Calculations with LDA, performed in GPAW, are used to locate the pressure at which HfC (zinc blende) has a mean nearest-neighbour distance of 2.117 Å, within 0.002 Å. Within this study, a crystal can be computed at 0, 4, 8 and 12 GPa only.

An initial run is made at 0 GPa, and it gives 2.148 Å.

It is well established that pressure usually brings the atoms closer together. As the current result was too high, the setting 8 GPa was the sensible next choice, and it returned 2.118 Å. The value is acceptably close to 2.117 Å, and no further runs are required.